Locating the pressure at which Pd (fcc) attains a given change in volume per atom

A series of PET-OMat-S calculations in UPET 0.3.1 was undertaken to establish the pressure at which the change in volume per atom of Pd (fcc) lies within 0.1 % of -1.7 %. Calculations can be carried out only at the following settings: 1.5, 3, 4.5 and 6 GPa.

The initial run was made at 1.5 GPa and produced -0.9 %. The first run used the setting at one end of the range, and its value came out too high. That leaves only the settings on one side, so 3 GPa is tried next. It gives -1.8 %. The result is within the tolerance, so no further runs are required.